The search asks which of 15 crystals that contain iodine has a density of 3.7 g/cm³, within 0.1 g/cm³. The density is calculated with LDA in VASP, one candidate at a time.

Each candidate's mean atomic mass was already known, and these values are collected below.

| candidate | structure | mean atomic mass (u) |
|---|---|---|
| Cs2MgAsI | Ima2 | 98 |
| Ca4SiIBr3 | P-43m | 62 |
| AsPI6 | R3 | 108 |
| WBiI | P-6m2 | 173 |
| Na3ICl2 | P-6m2 | 44 |
| Mg2IBr3 | P-6m2 | 69 |
| NaLaI4 | Pmc2_1 | 112 |
| K4IBrCl2 | P2/m | 54 |
| NaICl2 | R-3m | 55 |
| La2I3F3 | Amm2 | 89 |
| Ca4SiI4 | P-43m | 77 |
| InI | NiAs type | 121 |
| CsKHI | P4mm | 75 |
| KPbIBrCl | Pmmm | 98 |
| Cu2ICl | R-3m | 72 |

Since earlier results for crystals that contain iodine show that those with a higher mean atomic mass mostly also have a higher density, the mean atomic mass served as a guide in choosing the next candidate. The search begins with InI, and the calculation gives 5.4 g/cm³. That result is too high, so the next candidate is a crystal with a lower mean atomic mass: Cs2MgAsI, whose mean atomic mass is 98 u. It gives 4.1 g/cm³. Drawing a straight line through the two most recent results places the target near a mean atomic mass of 91 u. The nearest remaining candidate is La2I3F3 (89 u), which yields 5.4 g/cm³. With La2I3F3, the result moved the wrong way despite the rule of thumb, so other factors besides the mean atomic mass play a part. The search is continued. To bring the value down, the search turns to Mg2IBr3, which has a lower mean atomic mass of 69 u. Its result is 3.7 g/cm³. That result matches the target of 3.7 g/cm³, so this crystal is the one that was sought.